Using PBEsol+D4 in the unnamed plane-wave code, the minimum direct gap of AlAs (zinc blende) is calculated at several values of the biaxial strain in the (111) plane until it comes to 1.84 eV, within 0.02 eV. Possible runs are restricted to the settings -2, -1, 0, +1 and +2 %.

We start at 0 % and obtain 2.04 eV.

The value is above the target. With a single point the direction is not yet known, so we try +2 % next and get 1.62 eV.

The linear estimate from the last two runs is about +1.0 %. The nearest setting that can be used is +1 %. It gives 1.83 eV.

With this, the target 1.84 eV is met within the tolerance. The search is complete.